# Finding the pressure that gives InSb (zinc blende) a chosen volume per atom

The question is which pressure brings the volume per atom of InSb (zinc blende) to 34.976 Å³, within 0.300 Å³. Calculations with PBE in CP2K answer it. The available settings are 0, 2, 4, 6 and 8 GPa. No others can be run.

Run one is at 0 GPa. It gives 36.790 Å³. So far the result is too high. Since pressure lowers the volume per atom, the next setting is 4 GPa. It gave 33.685 Å³. A straight line through the last two results points to roughly 2.3 GPa. The next run uses 2 GPa, the nearest setting. It yields 35.044 Å³. This matches the target within the tolerance. The search ends here.